Which of 11 crystals of two elements reaches a minimum direct gap of 2.027 eV, to within 0.100 eV? Candidates are calculated in turn with HSE06 in the unnamed code. Structural relaxation preceded these calculations and used r2SCAN+rVV10.

For all candidates, the mean atomic mass is available beforehand:

| candidate | structure | mean atomic mass (u) |
|---|---|---|
| HfS2 | R-3m | 80.9 |
| NiO2 | CdI2 type | 30.2 |
| WS2 | R3m | 82.7 |
| MoSe2 | R3m | 84.6 |
| CO2 | Cmce | 14.7 |
| TiS2 | R-3m | 37.3 |
| WS2 | P6_3/mmc | 82.7 |
| MoO3 | P2_1/m | 36.0 |
| ZrS2 | R-3m | 51.8 |
| Sc2Se3 | Pnma | 65.4 |
| PbS | rock salt | 119.6 |

Among crystals of two elements, a higher mean atomic mass mostly goes with a smaller minimum direct gap, according to earlier results. The search uses this trend to pick the next candidate. For MoO3, the first candidate, the result is 4.239 eV. The value is too high, which points to a higher mean atomic mass. The next candidate, ZrS2 at 51.8 u, gives 2.408 eV. From a linear estimate, the target should correspond to a mean atomic mass of about 55.1 u. Next is Sc2Se3, whose mean atomic mass of 65.4 u is nearest to that, giving 0.889 eV. After three runs, the search stops short of its aim. The accumulated results and the guiding rule place the mean atomic mass of the wanted crystal between 51.8 u and 65.4 u. None of the remaining candidates lies in that interval, and the nearest value obtained was 2.408 eV, for ZrS2.